How the biaxial strain in the (001) plane can bring Sr2ZnTeO6 (C2/m) to a wanted mean nearest-neighbour distance

Using UPET with PET-MAD-S 1.6+D3(BJ), runs at several settings were made to find the biaxial strain in the (001) plane at which the mean nearest-neighbour distance of Sr2ZnTeO6 (C2/m) is 2.0683 Å, within 0.0007 Å. Only the settings -0.75, 0, +0.75 and +1.5 % were available for the runs.

At 0 %, the first calculation gives 2.0622 Å. It is known that stretching a crystal usually moves its atoms apart. As the current value was too low, this pointed towards +1.5 %, and that run returned 2.0697 Å. With the target between the results for 0 % and +1.5 %, the setting +0.75 %, which lies between these two, was tried next and gives 2.0663 Å. Neither +0.75 % nor +1.5 % meets the tolerance, although the target of 2.0683 Å lies between their results and the two settings are neighbours. The closest result is 2.0697 Å, from +1.5 %. Drawing a straight line between both results gives about +1.19 % for the target.